This search targets a change in volume per atom of 2.158 %, within 0.100 %, among 12 germanium-doped crystals. Each candidate is calculated separately with HSE06 in the unnamed code. Below, each candidate is given with its distance to the site's neighbours from prior calculations.

| candidate | crystal structure | defect | mean distance to neighbours (Å) |
|---|---|---|---|
| WSi2 | I4/mmm | Ge-doped, cell of 27 atoms | 2.69 |
| AlB2 | P6/mmm | Ge-doped, cell of 24 atoms | 2.45 |
| Ir | fcc | Ge-doped, cell of 27 atoms | 2.69 |
| Nb2C | CdI2 type | Ge-doped, cell of 27 atoms | 2.39 |
| Au | fcc | Ge-doped, cell of 27 atoms | 2.91 |
| ThBi | Imma | Ge-doped, cell of 32 atoms | 3.42 |
| InP | rock salt | Ge-doped, cell of 32 atoms | 2.85 |
| TaNb3Al12 | P2/m | Ge-doped, cell of 32 atoms | 2.82 |
| Ta2GaC | P6_3/mmc | Ge-doped, cell of 32 atoms | 2.95 |
| V2GaC | P6_3/mmc | Ge-doped, cell of 32 atoms | 2.78 |
| Al2Ru | I4/mmm | Ge-doped, cell of 48 atoms | 2.80 |
| SiO2 | C2/c | Ge-doped, cell of 24 atoms | 1.73 |

Prior data on germanium-doped crystals link a larger distance to the site's neighbours with a smaller change in volume per atom in most cases. This relation directs the search.

First, Ge-doped ThBi is calculated, yielding -0.960 %.

The result falls short of the target. We turn to Ge-doped WSi2, whose distance to the site's neighbours is smaller at 2.69 Å, and obtain 2.109 %.

After two runs, this crystal is identified as the one sought.